## Selecting among crystals of space group Pnnm by band gap

There are 10 crystals of space group Pnnm to choose from. The aim is a band gap of 0.663 eV, within 0.050 eV. Candidates are calculated one after the other with r2SCAN+rVV10 in VASP. The geometries come from an earlier relaxation with PBEsol, a separate method. The mean atomic mass of all candidates is already available. It is listed below.

| candidate | mean atomic mass (u) |
|---|---|
| CuSe2 | 74 |
| Ca3In2As4 | 72 |
| Al2SiO5 | 20 |
| InS | 73 |
| RuAs2 | 84 |
| FeB4 | 20 |
| Ca3In2Bi4 | 132 |
| PdBi2 | 175 |
| RuP2 | 54 |
| CoNiSn2 | 89 |

Earlier results for crystals of space group Pnnm help here. In them, mean atomic mass and band gap mostly move in opposite directions. The choice of candidate follows from this.

The search begins with Ca3In2As4, which gives 0.610 eV. The result is too low. The search moves to a lower mean atomic mass. The next candidate is Al2SiO5, at 20 u. It yields 5.444 eV. This is above the target. A higher mean atomic mass should help. RuP2 has a mean atomic mass of 54 u, and its result is 0.647 eV. The result lies within the tolerance. So this is the crystal sought.